The question here is which of 8 crystals of space group P6_3/mmc has a minimum direct gap of 1.680 eV, within 0.020 eV. We calculate the minimum direct gap one candidate at a time with PBE+D3(BJ) in GPAW. We start from what earlier calculations tell us about the formation energy of each candidate:

```
candidate,formation energy (eV/atom)
MoS2,-1.0188
CuBr,-0.2861
MoSe2,-0.6836
GaS,-0.7328
SiC,0.3237
WS2,-0.9647
WSe2,-0.5622
NiO2,-0.6618
```

We can use a trend from earlier results: among crystals of space group P6_3/mmc, when the formation energy goes up, the minimum direct gap mostly goes down. So when the minimum direct gap should be smaller, we pick a candidate whose formation energy is higher.

First up is SiC, with a minimum direct gap of 1.559 eV.

As the result falls short of the target, WSe2, with a lower formation energy of -0.5622 eV/atom, is calculated next and gives 1.568 eV.

This is below the target. The next crystal is NiO2, whose formation energy of -0.6618 eV/atom is lower. It gives 1.171 eV.

That went the wrong way: NiO2 took us away from the target. The formation energy is only a rough guide. With the value below the target, MoS2 is tried next for its lower formation energy of -1.0188 eV/atom. The result is 1.686 eV.

This is the one, so we stop the search here.